Searching over strain along [100] under uniaxial stress for a target minimum direct gap in Ge2TeSe (Pmc2_1)

For Ge2TeSe (Pmc2_1), we look for the strain along [100] under uniaxial stress that gives a minimum direct gap of 0.61 eV (within 0.01 eV). Calculations with vdW-DF-C09 in SIESTA 5.4.2 will tell us. Before these calculations, each structure was relaxed with rev-vdW-DF2. The answer must come from the settings we can actually run. Those are -3.6, -2.4, -1.2 and 0 %, and only those.

Our starting point is 0 %. There the value is 0.44 eV.

The first run sat at the edge of the available settings. Its result was too low, so every remaining candidate lies on one side. We try −1.2 % and get 0.51 eV.

A linear estimate from the last two runs puts the target near −2.9 %. We take the closest setting we have, −2.4 %. The result is 0.61 eV.

The result lies within the tolerance. The search is over after three runs.

For reference, the next table repeats each run from the text above, in the sequence in which the runs were carried out.

\begin{tabular}{lr}
\hline
strain (\%) & minimum direct gap (eV) \\
\hline
0 & 0.44 \\
-1.2 & 0.51 \\
-2.4 & 0.61 \\
\hline
\end{tabular}